### Selecting among crystals that contain antimony by band gap

Which of 9 crystals that contain antimony has a band gap of 0.83 eV, within 0.01 eV? To answer this, the candidates are calculated one at a time with vdW-DF-C09 in SIESTA. These calculations start from structures relaxed with HSE06+D3. The mean atomic mass is already known for all candidates. It is given in the table below.

| candidate | mean atomic mass (u) |
|---|---|
| In4Sb4Se3S (Cm) | 101.3 |
| In4Sb4SeS3 (Cm) | 93.5 |
| InSbS (Pm) | 89.5 |
| Bi3Sb3Te3Se4S2 (P1) | 117.0 |
| Sb6Te3Se4S2 (P-1) | 99.6 |
| In2Sb2SeS (Pm) | 97.4 |
| Bi4Sb2Te3Se4S2 (P-1) | 122.8 |
| BiSb5Te3Se4S2 (P1) | 105.4 |
| InSbSe (Pm) | 105.2 |

Among crystals that contain antimony, the mean atomic mass and the band gap mostly move in opposite directions. So a higher mean atomic mass points to a smaller band gap. This guides the next choice. First, Sb6Te3Se4S2 is calculated. The result is 0.74 eV. The result is too low. The next candidate is InSbS, with a lower mean atomic mass of 89.5 u. It gives 0.83 eV. The value is close enough to 0.83 eV. This crystal is therefore the answer.